We have 11 crystals that contain molybdenum and want one with a mean nearest-neighbour distance of 2.7310 Å, give or take 0.0300 Å. The mean nearest-neighbour distance is obtained from SCAN+rVV10 calculations in VASP 6.6.1, for one candidate after another.

We already have the mean atomic mass for all candidates. These values are listed here.

| candidate | mean atomic mass (u) |
|---|---|
| TiMoSi4 (P4/mmm) | 42.7 |
| TaMo (Cmmm) | 138.4 |
| NbMoSi4 (P4/mmm) | 50.2 |
| WMo (Cmmm) | 139.9 |
| MoB (I4_1/amd) | 53.4 |
| MoO2 (P4_2/mnm) | 42.6 |
| MoC (P6_3/mmc) | 54.0 |
| NbMo (Cmmm) | 94.4 |
| Ag2MoO4 (spinel) | 53.7 |
| Zr2Mo2C3N (R-3m) | 53.0 |
| Mo6As5P (P-62m) | 81.8 |

We choose with a rule drawn from earlier results for crystals that contain molybdenum: a higher mean atomic mass mostly means a larger mean nearest-neighbour distance.

We calculate MoB first and obtain 2.0835 Å. Since this falls short, we choose a candidate with a higher mean atomic mass, namely TaMo (138.4 u). Its result is 2.7334 Å. The search is therefore over: this crystal meets the requirement.